**Finding a target band gap among crystals that contain germanium**

I looked among 14 crystals that contain germanium for a band gap of 0.42 eV, within 0.10 eV. The band gap was calculated for one candidate after another, with LDA in Quantum ESPRESSO. I start from the formation energies obtained in earlier calculations, which the table below gives for each candidate.

```
candidate          formation energy (eV/atom)
HfTiGeO6 (P3m1)                        -2.811
NiGe2 (fluorite)                       -0.231
SiGe (wurtzite)                         0.025
SiGe (NiAs type)                        0.290
MgGeO3 (R-3)                           -2.516
Si9Ge (R3m)                             0.007
GeC (rock salt)                         1.191
CsGe3P3 (Pmc2_1)                       -0.208
Ge2Pb5C3 (R3m)                          0.567
ZrGeO4 (P2_1)                          -2.834
CdGeP2 (I-42d)                         -0.091
K2WGeF12 (Cmmm)                        -2.926
Si4Ge3C (P3m1)                          0.279
Ni4SiGe3 (Pmn2_1)                      -0.428
```

I relied on a trend seen in earlier results for crystals that contain germanium: where the formation energy is higher, the band gap mostly falls.

I started with GeC, which gives 0.00 eV. The result lies below the target, so the next candidate was Ge2Pb5C3, with a lower formation energy of 0.567 eV/atom. Its result is 0.00 eV. That is too low, so I turned next to a crystal with a lower formation energy: SiGe (wurtzite), whose formation energy is 0.025 eV/atom. It gives 0.32 eV. So this is the crystal that the search was meant to find, reached after three runs.